### Volume per atom of SiGe (zinc blende) as a function of share of Ge replaced by C

We search for the share of Ge replaced by C that brings the volume per atom of SiGe (zinc blende) to 13.85 Å³ ± 0.50 Å³, using PBE in VASP. The accessible settings are limited to 0, 25, 50, 75 and 100 %.

Starting from 100 % gives 10.50 Å³. Since the first run, at the extreme setting, came out too low, the search can only move in one direction. 75 % comes next and gives 12.85 Å³. The last step helped but fell short. The run at 50 %, further along, gives 15.28 Å³. Neither 50 % nor 75 % gives a result within the tolerance, although the target of 13.85 Å³ lies between them and no setting exists in between. The best is 75 %, with 12.85 Å³. A straight line through both results meets the target at roughly 65 %.